The task: among 9 crystals that contain nitrogen, find one with a density of 3.967 g/cm³, within 0.300 g/cm³. Each candidate is calculated in turn with PBEsol in VASP.

Each candidate comes with a known mean atomic mass:

```
candidate        mean atomic mass (u)
ZrHf5N6 (P2/m)                  88.98
YAl3P2N2 (Cm)                   32.48
HgSnAsN (R3m)                  102.06
VRu2N3 (P-6)                    49.18
YAl3N4 (P3m1)                   28.23
YScAlN3 (Cm)                    33.81
GaSb4N5 (R3m)                   62.68
Hf2TiC2N (I4mm)                 73.81
GaSbAsN (P3m1)                  70.10
```

Earlier results for crystals that contain nitrogen show a trend. Those with a higher mean atomic mass mostly have a higher density. This guides the choice.

First up: YScAlN3, with a density of 4.886 g/cm³.

That is too high. So a crystal with a lower mean atomic mass comes next: YAl3N4, whose mean atomic mass is 28.23 u. It gives 3.873 g/cm³.

Close enough. This is the crystal with a result near 3.967 g/cm³, and no more candidates are needed.